Biaxial strain in the (0001) plane required for a target density in Al2PN (R3m)

To find the biaxial strain in the (0001) plane giving Al2PN (R3m) a density of 2.86 g/cm³ (tolerance 0.01 g/cm³), a series of LDA calculations was run in SIESTA 5.4.2. Settings other than -3, -1.5, 0, +1.5 and +3 % cannot be run.

A first calculation at +3 % yields 2.67 g/cm³. So far the value is too low. It is known that stretching a crystal usually lowers its density. The next setting is therefore 0 %, which gives 2.79 g/cm³.

A straight line through the last two runs reaches the target at about -1.7 %. The nearest available setting is -1.5 %, which gives 2.86 g/cm³. The result is within the tolerance, so no further runs are needed. Total: three runs.